At which biaxial strain in the (010) plane does the mean nearest-neighbour distance of Ga3Sb2P (Imm2) come to 2.429 Å, within 0.002 Å? This is answered with calculations using PBEsol in VASP 6.6.1. The choice is limited to -3.6, -2.4, -1.2 and 0 %, because runs were possible only at these settings.

Starting at 0 % gives a value of 2.455 Å. Up to this point the value was too high. It is known that stretching a crystal usually moves its atoms apart, so the search moved to -1.2 % and obtained 2.441 Å. A linear estimate from the last two runs puts the target at about -2.2 %, so the next run is at -2.4 %, the nearest setting available. It gives 2.429 Å. The difference from the target is within the tolerance, and the search was complete after three runs.